Search over strain along [001] under uniaxial stress for a wanted volume per atom of HfN (rock salt)

Using VASP with PBE, the search determines the strain along [001] under uniaxial stress at which the volume per atom of HfN (rock salt) equals 11.43 Å³, within a tolerance of 0.01 Å³. The available settings are -3, -2, -1 and 0 %, and runs at any other setting are not possible.

Starting at 0 %, the workflow obtains 11.65 Å³. It is known that stretching a crystal usually gives it more volume. With the value so far too high, the workflow continues on the side this indicates and calculates -1 %, which yields 11.58 Å³. Following a straight line through the previous two runs, the target should lie near -3.1 %. The nearest setting that can be used is -3 %, and it yields 11.43 Å³. After three runs, the setting -3 % gives 11.43 Å³, close enough to 11.43 Å³ to end the search.

Each run mentioned above appears in the table below, listed in the order of execution.

| strain (%) | volume per atom (Å³) |
|---|---|
| 0 | 11.65 |
| -1 | 11.58 |
| -3 | 11.43 |